Which of 11 films that contain arsenic has an electron affinity of 4.89 eV, within 0.06 eV? We calculate the electron affinity one candidate at a time with HSE06@PBE in GPAW. Structural relaxation was done separately, with PBE.

From earlier calculations, the candidates have the following values of band gap.

```
candidate,crystal structure,film,band gap (eV)
Al3As2P(010),Imm2,12.0 Å,1.8
Al2Ga3As5(100),Imm2,4.1 Å,2.4
Al3AsP2(100),Pmn2_1,5.9 Å,1.0
Sr4As2O(100),I4/mmm,9.7 Å,1.1
Ga3AlAs4(010),Cm,8.1 Å,2.0
GaAs(10-10),wurtzite,7.0 Å,1.7
Al5As4P(100),Imm2,6.0 Å,0.9
AlGa5As6(010),Cm,6.1 Å,0.9
AlGa3As2P2(010),Cm,8.0 Å,1.9
AlGa2As2P(010),Imm2,12.0 Å,1.6
AlGaSbAs(11-20),R3m,8.4 Å,1.4
```

We are guided by a trend from earlier results for films that contain arsenic: a larger band gap mostly comes with a smaller electron affinity.

Starting with AlGaSbAs(11-20), we obtain an electron affinity of 3.76 eV. The result is below the target. Next is Al5As4P(100), with a smaller band gap of 0.9 eV, giving 4.88 eV. That matches the target of 4.89 eV, so this is the crystal sought.